The task: find the share of Li replaced by Na at which Li2Te (antifluorite) has an entropy at 298 K of 42.92 J/(K·mol of atoms), give or take 0.60 J/(K·mol of atoms). Each trial is a PET-OMAD-S calculation run in UPET 0.3.1. Keep in mind that results can be obtained for 0, 25, 62.5, 75 and 100 % only, so those are the settings we can check.

We start at 25 %. The result is 35.28 J/(K·mol of atoms).

Too low so far. To see which way the value moves, we make a second run at 62.5 %, which gives 38.79 J/(K·mol of atoms).

The last step went the right way but not far enough, so we go further to 75 %. This gives 40.82 J/(K·mol of atoms).

A straight line through the last two runs reaches the target at about 88 %. The nearest available setting is 100 %, and it gives 42.55 J/(K·mol of atoms).

That is close enough to the target of 42.92 J/(K·mol of atoms), and we can stop.